## Tuning the mean nearest-neighbour distance of TiTaTe2S2 (single layer) through the biaxial strain in its plane

The goal is to find the biaxial strain in its plane at which the mean nearest-neighbour distance of TiTaTe2S2 (single layer) comes to 2.5248 Å, give or take 0.0010 Å. The tool for this is PBEsol, run in Quantum ESPRESSO. The calculations could be run only at -2, -1, 0, +1 and +2 %.

A first run at 0 % returns 2.5369 Å. The value stands too high at this point. Because stretching a crystal usually moves its atoms apart, the right move is clear. The search goes to −2 %. There it finds 2.5247 Å. That is within the tolerance, so the search ends here. Interpolation between the runs suggests that −1.98 % would give exactly 2.5248 Å.